# Choosing the biaxial strain in the (100) plane at which ZrPbSeO2 (P4mm) attains a required minimum direct gap

This section looks for the biaxial strain in the (100) plane at which the minimum direct gap of ZrPbSeO2 (P4mm) comes to 2.254 eV (to within 0.006 eV). The calculations use PBE in CP2K. The choice of settings is limited to -2, -1, 0, +1 and +2 %, and no further values can be calculated.

A first calculation at −2 % yields 2.282 eV.

With the first setting already at the limit of the range and its result too high, every remaining candidate lies on one side. Next in line is 0 %, with a result of 2.238 eV.

From the last two runs, a linear estimate places the target near −0.7 %. The run at −1 %, the nearest available, yields 2.254 eV.

That is close enough to the target to count, and the search ends here.